# Finding the pressure that gives Rb2O (antifluorite) a chosen minimum direct gap

For Rb2O (antifluorite), the minimum direct gap depends on the pressure. The search seeks a minimum direct gap of 4.62 eV, within 0.02 eV. The calculations use VASP with evGW@r2SCAN. Before the calculations, all structures were relaxed with HSE06. Calculations are available only at 0, 0.5, 1, 1.5 and 2 GPa.

A first calculation at 0 GPa yields 4.26 eV.

A result that is too low at an extreme setting leaves settings on one side only. The search therefore continued with 0.5 GPa. This run gave 4.36 eV.

By a linear estimate, the target lies at about 1.80 GPa. The run is made at 2 GPa, the nearest possible setting. It yields 4.61 eV.

The value is within the tolerance of the target, so the search stopped.